The question here is at which shear strain between [110] and [001] the mean nearest-neighbour distance of Cs2SnPbCl6 (P4/mmm) reaches 3.028 Å, within 0.001 Å. I answered it with PET-MAD-S 1.6 calculations in UPET. The calculations can only be done at 0, +1.8, +3.6 and +5.4 %.

The search begins at +5.4 %. Here the result is 3.014 Å. The first result, taken at the outermost setting, was under the target. The search can only move one way from there, so +3.6 % followed, giving 3.018 Å.

A straight line through the last two runs reaches the target at about −0.9 %. The nearest available setting is 0 %. It gives 3.028 Å. This is within the tolerance. The search is complete.